At which biaxial strain in the (100) plane does the band gap of MgSiAs2 (I-42d) come to 1.185 eV, within 0.020 eV? This was answered with SCAN calculations in VASP. Runs were possible only at -4.5, -3, -1.5 and 0 %.

The search started at 0 %, which gave 1.494 eV. The search opened at an extreme setting. The value there exceeded the target, so the next run moved inward to -3 %, which yielded 1.288 eV. A straight line through the two latest runs gave about -4.5 % for the target, so the next run was at -4.5 %, the closest available. It gave 1.171 eV. As this lay within the tolerance, the search stopped here, having used three runs.